Search over pressure for a chosen density in LaB6 (Pm-3m)

At which pressure does the density of LaB6 (Pm-3m) come to 5.10 g/cm³, within 0.01 g/cm³? Calculations with LDA in CP2K are used to answer this. Calculations are available only at the following settings: 0, 2, 4, 6 and 8 GPa.

The first setting tried is 0 GPa, and the value there is 4.90 g/cm³. It is known that pressure raises the density. With the current value too low, the next run therefore uses 4 GPa and returns 5.00 g/cm³.

A linear estimate based on the last two runs gives about 8.0 GPa. Taking the nearest available setting, 8 GPa, the result is 5.10 g/cm³. This is within the tolerance, and the search ends after three runs.

Below, the runs set out above are listed in full, in the order in which they were made.

```
pressure (GPa),density (g/cm³)
0,4.90
4,5.00
8,5.10
```